The question here is which thickness of a film with (111) faces brings the work function of Au (bcc) to 5.010 eV within 0.010 eV. It is answered with LDA calculations in GPAW 26.7.0. The crystal structures had been relaxed with PBE before these calculations. The choice is limited to 4.8, 8.6, 12.4 and 16.2 Å, because runs were possible only at these settings.

We start at 8.6 Å, which gives 5.091 eV. The value is too high. Since a single run does not show the direction, a second run follows at 4.8 Å, giving 5.614 eV.

Because the last step went the wrong way, the next run is at 12.4 Å instead. The result is 5.004 eV. This is within the tolerance, so the search ended after three runs.